For CsPbBr3 (cubic perovskite), the pressure is sought at which the minimum direct gap comes to 1.24 eV, with a tolerance of 0.04 eV. Each run is a PBE calculation in FLEUR. The structures were taken from an earlier relaxation with PBEsol. Calculations are available only at 0, 1.5, 3 and 4.5 GPa.

Beginning at 0 GPa, the calculation returns 1.52 eV.

A value that is too high at the extreme setting of the range leaves only one direction open. The search continued with 3 GPa and obtained 1.00 eV.

From a linear estimate through the last two points, the target lies at about 1.6 GPa. The next run therefore uses 1.5 GPa and gives 1.25 eV.

This meets the target 1.24 eV within the tolerance, and no further run is needed.